The task was to identify which of 8 crystals of two elements has a cohesive energy of 3.5 eV/atom within 0.1 eV/atom. The cohesive energy was computed successively for individual candidates with Hartree-Fock in VASP. These calculations were performed on structures relaxed earlier with AFQMC. Below, each candidate is listed together with its known mean atomic mass.

| candidate | structure | mean atomic mass (u) |
|---|---|---|
| BAs | zinc blende | 42.9 |
| MgO | zinc blende | 20.2 |
| BeO | rock salt | 12.5 |
| MgS | zinc blende | 28.2 |
| SiGe | zinc blende | 50.4 |
| K2O | antifluorite | 31.4 |
| GaAs | zinc blende | 72.3 |
| MgSe | zinc blende | 51.6 |

Earlier results establish a tendency within crystals of two elements: those with a higher mean atomic mass mostly have a lower cohesive energy. The candidates were chosen with this in mind.

We began with K2O, for which the cohesive energy is 1.2 eV/atom. As the result falls short of the target, we turned to a crystal with a lower mean atomic mass, namely BeO (12.5 u), which yields 4.1 eV/atom. Fitting a straight line to the last two points, the target corresponds to a mean atomic mass near 16.4 u. MgO, at 20.2 u, is the nearest candidate left and yields 3.5 eV/atom. The result lies within the tolerance, and this crystal is therefore the one sought.